For 11 crystals of four elements, PBEsol calculations in SIESTA determine the transverse speed of sound one crystal at a time until one matches 4.469 km/s within 0.090 km/s. Each candidate already has a mean nearest-neighbour distance from earlier calculations. The table collects these values.

```
candidate   structure  mean nearest-neighbour distance (Å)
PbSbAsO6         P312                                 1.98
Ga2CuAgSe4        I-4                                 2.46
Ba2TiPbO6       Fm-3m                                 2.18
Ba2YTaO6        Fm-3m                                 2.21
Cs2YAgF6        Fm-3m                                 2.40
RbKGeF6          P3m1                                 2.07
ScTaSi2O8       I-4m2                                 1.71
BaSrBiCl       P4/mmm                                 3.31
CsKPdF6         F-43m                                 2.17
InCuTeS           R3m                                 2.43
Ba2TaAlO6       Fm-3m                                 2.14
```

This trend holds for crystals of four elements in earlier results: as the mean nearest-neighbour distance gets larger, the transverse speed of sound mostly gets lower. It guides which candidate comes next. First, we calculate InCuTeS and obtain 1.592 km/s. That is too low, so the next candidate has a smaller mean nearest-neighbour distance: ScTaSi2O8, at 1.71 Å. It gives 4.487 km/s. This crystal meets the target, and the search ends.